**Tuning the minimum direct gap of Ga2TeSe (P6_3mc) by number of layers**

At what number of layers does Ga2TeSe (P6_3mc) have a minimum direct gap of 0.5 eV, to within 0.1 eV? I find out with calculations in SIESTA, using PBE+D3. Before these calculations I relaxed the crystal structures with a different method, r2SCAN+D3(BJ). Calculations can be done at 1, 2, 3 and 4 layers and at no other settings.

A first calculation at 1 layer yields 1.5 eV. I began at an extreme setting, and the value came out too high. That leaves the settings on a single side, and of these I take 2 layers next. The result is 1.1 eV. I keep going the same way, to 3 layers, since the last step did not go far enough. It yields 0.8 eV. The change was in the right direction but too small, so I take 4 layers next and obtain 0.5 eV. With this value inside the tolerance, the search is complete after four runs.